Setting the mean nearest-neighbour distance of In2Ni3Sb2 (Cm) by biaxial strain in the (010) plane

Using the unnamed code at the PBE level, we searched for the biaxial strain in the (010) plane giving In2Ni3Sb2 (Cm) a mean nearest-neighbour distance of 2.6072 Å, within 0.0010 Å. Only -1.5, 0, +1.5 and +3 % can be used as settings for the runs.

At 0 % the result is 2.5968 Å.

Because stretching a crystal usually moves its atoms apart, a result that is too low calls for a move towards +3 %. That run gives 2.6075 Å.

That is within the tolerance of the target, so the search stops here.

Between the runs, an exact 2.6072 Å corresponds to roughly +2.92 %.